This search runs through 12 crystals that contain strontium one by one. It stops at an effective electron mass of 1.004 mₑ, within 0.010 mₑ. All calculations use rSCAN in VASP 6.6.1. These calculations start from structures relaxed with PBEsol. Each candidate has a band gap from earlier calculations. These are listed below.

```json
[
  {"candidate": "Sr2GaSbO6", "structure": "Fm-3m", "band gap (eV)": 1.755},
  {"candidate": "SrCO3", "structure": "Pnma", "band gap (eV)": 4.984},
  {"candidate": "BaSrHf2O6", "structure": "Fm-3m", "band gap (eV)": 4.226},
  {"candidate": "BaSrHf2O6", "structure": "P4/mmm", "band gap (eV)": 4.263},
  {"candidate": "Sr4GeTe4Se", "structure": "R3m", "band gap (eV)": 1.306},
  {"candidate": "BaSrZr2O6", "structure": "Fm-3m", "band gap (eV)": 3.790},
  {"candidate": "Sr2TiPbO6", "structure": "P4mm", "band gap (eV)": 1.223},
  {"candidate": "BaSrTi2O6", "structure": "P4/mmm", "band gap (eV)": 2.200},
  {"candidate": "BaSrZrTiO6", "structure": "Pmmm", "band gap (eV)": 2.716},
  {"candidate": "Sr2ZrSnO6", "structure": "Pmm2", "band gap (eV)": 3.369},
  {"candidate": "Sr3NbAlO7", "structure": "I4mm", "band gap (eV)": 0.440},
  {"candidate": "Sr2ZrHfO6", "structure": "Pmm2", "band gap (eV)": 4.106}
]
```

For crystals that contain strontium, band gap and effective electron mass tend to rise together. Earlier results show a larger band gap mostly paired with a larger effective electron mass. This steers the choice.

The opening candidate, BaSrHf2O6 (P4/mmm), yields 0.482 mₑ. Too low. SrCO3, with a larger band gap of 4.984 eV, comes next. It yields 1.001 mₑ. This is the crystal sought. The search ends after two runs.